Determination of the strain along [1-100] under uniaxial stress at which ZrHfC2 (R-3m) attains a target volume per atom

The question addressed was at which strain along [1-100] under uniaxial stress the volume per atom of ZrHfC2 (R-3m) attains 12.532 Å³, within 0.010 Å³. It was answered by PET-OMat-S calculations performed with UPET. Runs are available at -3.6, -2.4, -1.2 and 0 % only.

A first calculation was made at 0 %, yielding 12.792 Å³. A value that is too high has been obtained up to this point. Since stretching a crystal usually gives it more volume, the setting -2.4 % is selected next, and the result is 12.619 Å³. A linear estimate from the two most recent runs gives about -3.6 %. Since -3.6 % is the nearest available setting, it was used. The result was 12.531 Å³. The target of 12.532 Å³ is thus met within the tolerance, and the search is ended after three runs.